## Looking among crystals of space group R3m that contain iodine for a given Debye temperature

Aim: find which of 8 crystals of space group R3m that contain iodine reaches a Debye temperature of 165.3 K, give or take 5.0 K. Method PET-OMat-S, program UPET, one crystal at a time. Earlier calculations give the following volume per atom for the candidates:

| candidate | volume per atom (Å³) |
|---|---|
| SrZrPI | 27.5 |
| NaTiIN | 18.7 |
| NaBiPI | 30.1 |
| CuAuI2 | 31.2 |
| AgAuI2 | 35.5 |
| LiAuI2 | 34.0 |
| BaZrPI | 29.6 |
| CrCuAsI | 22.7 |

Earlier results for crystals of space group R3m that contain iodine show that those with a larger volume per atom mostly have a lower Debye temperature. I use this to choose the next candidate.

The first crystal I calculate is NaTiIN, with a Debye temperature of 321.1 K. That is above the target. I move to a larger volume per atom and take NaBiPI (30.1 Å³), which gives 182.8 K. Linear estimate: a volume per atom of about 31.5 Å³. Among the remaining crystals CuAuI2 comes closest at 31.2 Å³. It gives 129.2 K. No match found. I made three runs in total. The data so far and the search rule suggest the crystal should have a volume per atom from 30.1 Å³ to 31.2 Å³, but every candidate left untried falls outside that range. The closest was NaBiPI (182.8 K).